**Matching the substitution energy to a target across carbon-doped crystals**

Task: among 8 carbon-doped crystals, find one with a substitution energy of 4.480 eV ± 0.100 eV. Each candidate is calculated separately with LDA in Quantum ESPRESSO 7.5.

Earlier calculations give the following changes in volume per atom for the candidates.

```
candidate,crystal structure,defect,change in volume (%)
Si3Ge3N8,Pm,"C-doped, cell of 28 atoms",0.99
MoP,WC type,"C-doped, cell of 36 atoms",-1.51
YB4,P4/mbm,"C-doped, cell of 40 atoms",-0.84
ScAlInN3,P3m1,"C-doped, cell of 24 atoms",1.07
GaInN2,P3m1,"C-doped, +0.75% biaxial strain in the (0001) plane, cell of 36 atoms",0.55
YSc2N3,I4/mmm,"C-doped, cell of 30 atoms",0.80
SiGe,Pmm2,"C-doped, cell of 24 atoms",-5.13
TaWMo3P5,P3m1,"C-doped, cell of 40 atoms",-1.33
```

The change in volume per atom serves as a guide here, since earlier results for carbon-doped crystals show that a larger change in volume per atom mostly comes with a higher substitution energy. Starting with C-doped Si3Ge3N8, the substitution energy comes out at 3.628 eV. Below the target. Next is C-doped ScAlInN3, whose change in volume per atom is larger at 1.07 %, with a result of 4.444 eV. It meets the target 4.480 eV, and the search ends with this crystal.